We search for the shear strain between [110] and [001] that brings the mean nearest-neighbour distance of SiGe (zinc blende) to 2.375 Å ± 0.001 Å. All runs use Tersoff in LAMMPS 22 Jul 2025. Runs are possible only at 0, +1.8, +3.6 and +5.4 %.

A first calculation at 0 % yields 2.400 Å. The first run was at an end of the available range, and the result came out too high. This leaves settings on one side only. The next choice is +1.8 %, which gives 2.391 Å. From a straight line through the last two points, the target lies at about +5.0 %. The run at +5.4 % gives 2.375 Å. This is within the tolerance, so the search ends.

Table of all runs, in the order carried out:

```json
[
  {"strain (%)": 0, "mean nearest-neighbour distance (Å)": 2.400},
  {"strain (%)": 1.8, "mean nearest-neighbour distance (Å)": 2.391},
  {"strain (%)": 5.4, "mean nearest-neighbour distance (Å)": 2.375}
]
```